Using PBEsol in Quantum ESPRESSO 7.5, we look for the share of Ti replaced by Zr at which HfTi3NbN5 (Imm2) has a lattice parameter a of 3.095 Å, give or take 0.007 Å. In this workflow the setting can take the values 0, 33.3, 66.7 and 100 % and nothing in between.

We start at 66.7 % and obtain 3.139 Å. Since the result is too high and a single point says nothing about the direction, we add a run at 0 %, which gives 3.045 Å. Fitting a straight line to the last two runs places the target at about 35 %. We take 33.3 %, the nearest available setting, which yields 3.096 Å. That is close enough to 3.095 Å to fall within the tolerance, and the search stops after three runs.